The question is this. At which biaxial strain in the (001) plane does the in-plane stress of Mg2Zn5O7 (Cm) reach 2.62 GPa, within 0.50 GPa? We answer it with calculations using rigid-ion Morse in LAMMPS. The available settings are limited to -2.4, -1.2, +1.2 and +2.4 %. Other settings cannot be computed.

The first run, at +2.4 %, gives 5.33 GPa.

Here the result is too high. Since more stretching needs more tensile stress, we can tell where to look rather than guess. The next run uses +1.2 %, and it yields 2.65 GPa. We are now within the tolerance, and the search is complete.